The minimum direct gap of Li2TaNbO6 (R-3) is to be brought to 3.219 eV, within 0.010 eV, by choosing the biaxial strain in the (0001) plane. The calculations use VASP with r2SCAN. All structures used here had first been relaxed with PBE. Calculations can be done at -1.5, 0, +1.5 and +3 % and at no other setting.

The first run, at 0 %, gives 3.369 eV. The result exceeds the target, and a single run gives no direction. A second run at -1.5 % yields 3.433 eV.

By a linear estimate from the last two runs, the target lies at about +3.5 %. The next run is at +3 %, the nearest available setting, and gives 3.223 eV. The result lies close enough to 3.219 eV, so the search stops after three runs.